Calculations with HSE06 in PySCF are used to find the pressure at which Al2SbP (R3m) has a band gap of 0.994 eV, to within 0.020 eV. Before these calculations, the structures were relaxed with a different method, r2SCAN. The choice is limited to 0, 2, 4, 6 and 8 GPa, because runs were possible only at these settings.

Starting at 0 GPa gives a value of 1.050 eV.
With the first run at the limit of the range and its value too high, only the settings on the far side were left to try. 4 GPa came next and gave 0.937 eV.
A linear estimate based on the last two runs points to about 2.0 GPa. We therefore run at 2 GPa, the closest available setting, and obtain 1.031 eV.
The search ended without a match. Between the adjacent settings 2 GPa and 4 GPa the result passes 0.994 eV, but neither setting is within the tolerance. The best is 2 GPa, with 1.031 eV, and a straight line between the two points reaches the target at about 2.8 GPa.